This section records a search for the biaxial strain in the (100) plane at which the band gap of AlGaAsP (Pmm2) equals 1.053 eV to within 0.020 eV. All runs used WC in GPAW 26.7.0. The crystal structures come from an earlier relaxation with PBEsol. The answer has to come from runs at 0, +0.75, +1.5 and +2.25 %, as I cannot run at any other setting.

I started at +1.5 %, which gives 1.025 eV. Too low, but from one run alone I could not tell which way to move. A second run at 0 % gives 1.159 eV.

Since the target falls between the results at 0 % and +1.5 %, the next run was at +0.75 %, between the two. The result is 1.101 eV. The search ends here without a match. +0.75 % and +1.5 % are neighbours among the available settings, and 1.053 eV lies between their results. Neither result is within the tolerance. Of the two, +1.5 % comes closest with 1.025 eV. A linear interpolation places the target at about +1.22 %.